A crystal with a bulk modulus of 39.90 GPa within 0.70 GPa is sought among 11 crystals that contain molybdenum. The calculations, performed one candidate at a time, employ rVV10 in the unnamed plane-wave code.

For each candidate, the formation energy has been determined in earlier calculations. These values are collected below.

| candidate | formation energy (eV/atom) |
|---|---|
| MoO3 (P2_1/m) | −2.09 |
| MoTeSe (P6_3mc) | −0.37 |
| WMoTe4 (Cm) | −0.07 |
| PtMoTe4 (P-6m2) | −0.08 |
| MoTeSe (Pmn2_1) | −0.33 |
| MoO3 (Pnma) | −2.09 |
| WMo3Te8 (Pmm2) | −0.13 |
| ZnMoO4 (C2/c) | −1.94 |
| NbMoS4 (P-6m2) | −1.05 |
| MoSe2 (CdI2 type) | −0.37 |
| NbMoS4 (Cm) | −1.06 |

As earlier results for crystals that contain molybdenum show, candidates whose formation energy is higher usually have a bulk modulus that is lower. The search is steered by this trend. Calculation of the bulk modulus of MoO3 (P2_1/m), the first candidate, gives 56.50 GPa. This result is too high, so a crystal with a higher formation energy is chosen next: MoTeSe (P6_3mc), with a formation energy of −0.37 eV/atom. It gives 45.62 GPa. The value lies above the target. The next candidate, WMoTe4, has a higher formation energy of −0.07 eV/atom and gives 40.04 GPa. Its result meets the target of 39.90 GPa, so this is the crystal that was looked for.